## Target mean nearest-neighbour distance of ZnO (wurtzite): scan over biaxial strain in the (0001) plane

Calculations with PBE+D3(BJ) in SIESTA 5.4.2 were run for ZnO (wurtzite) to find the biaxial strain in the (0001) plane giving a mean nearest-neighbour distance of 1.9898 Å, within 0.0010 Å. Calculations were possible only at 0, +1.2, +2.4 and +3.6 %, so the search was restricted to these settings.

The first run, at 0 %, gave 1.9831 Å.

The next setting followed from physics: stretching a crystal usually moves its atoms apart. As the value was too low, we ran +1.2 %, which gave 1.9903 Å. The value fell within the tolerance around the target of 1.9898 Å, which ended the search.